At which biaxial strain in the (001) plane does the density of BaSr2Sn3O9 (P4/mmm) come to 6.3 g/cm³, within 0.1 g/cm³? Calculations with rigid-ion Morse in LAMMPS are used to answer this. Results can be obtained for -3, -1.5, 0, +1.5 and +3 %, and for no setting in between or beyond.

A first run at 0 % yields 6.6 g/cm³. The last result is too high. Given that stretching a crystal usually lowers its density, the search moves to +1.5 %. This setting yields 6.5 g/cm³.

Fitting a straight line to the last two results puts the target near +4.5 %. The run is made at +3 %, the nearest available setting, giving 6.3 g/cm³. This meets the target within the tolerance. The search ends after three runs.